A search among crystals that contain phosphorus for a chosen Debye temperature

Goal: a Debye temperature of 648.2 K, to within 20.0 K. The candidates are 11 crystals that contain phosphorus. PBE calculations in VASP are run for one at a time.

The table lists the known mean atomic mass of each candidate:

| candidate | structure | mean atomic mass (u) |
|---|---|---|
| GaP | zinc blende | 50 |
| GaP | R-3m | 50 |
| Zr4Co4Sb3P | P-43m | 83 |
| Li4ZnCd3P4 | P-43m | 46 |
| AlGaPN | R3m | 35 |
| AlBPN | P3m1 | 21 |
| AlP | zinc blende | 29 |
| InBPN | R3m | 43 |
| Li2AsPSe4 | P1 | 54 |
| Al3As2P | P3m1 | 44 |
| FeP2 | Pnnm | 39 |

The choice is guided by earlier results. In crystals that contain phosphorus, a higher mean atomic mass mostly comes with a lower Debye temperature.

1. We start with Zr4Co4Sb3P. The result is 402.0 K.
2. Below target, so the search turns to a lower mean atomic mass. GaP (zinc blende) has 50 u and gives 427.9 K.
3. That is too low. So a crystal with a lower mean atomic mass comes next: AlP, whose mean atomic mass is 29 u. It gives 543.4 K.
4. Too low. We move to a lower mean atomic mass and pick AlBPN (21 u). The result is 910.1 K.

The search ends here without a match. From the results so far and the rule behind the search, the wanted crystal should have a mean atomic mass between 21 u and 29 u. None of the untried candidates falls in that range. The closest result came from AlP, at 543.4 K.